The aim is to find which of 9 crystals of space group P1 has a band gap of 2.35 eV, within 0.10 eV. The band gap is calculated with PBEsol in VASP, one candidate at a time.

Previous calculations supply the volume per atom of all candidates, as shown in the table below.

```
candidate       volume per atom (Å³)
Zr2HfSi3N8                      11.6
Nb4As3PO16                      13.0
ScTa2AlO8                       10.4
Al3Ga2In6BSb12                  30.6
NaLiLa2Hf4O12                   12.9
Y2ScAl5N8                       10.5
Li3AlGa2S3O3                    12.9
MgHgSi2S5O                      17.3
ZnHg5Te6                        29.2
```

Previous work on crystals of space group P1 indicates that a larger volume per atom usually accompanies a smaller band gap. This relation helps decide which candidate to try next.

1. The search starts with MgHgSi2S5O. Its calculated band gap is 0.74 eV.
2. As the result falls short of the target, we turn to a crystal with a smaller volume per atom, namely ScTa2AlO8 (10.4 Å³), which yields 3.09 eV.
3. The result lies above the target, so the next choice is Nb4As3PO16, with a larger volume per atom of 13.0 Å³. This gives 2.38 eV.

That value is close enough to the target of 2.35 eV, so this crystal is the one sought.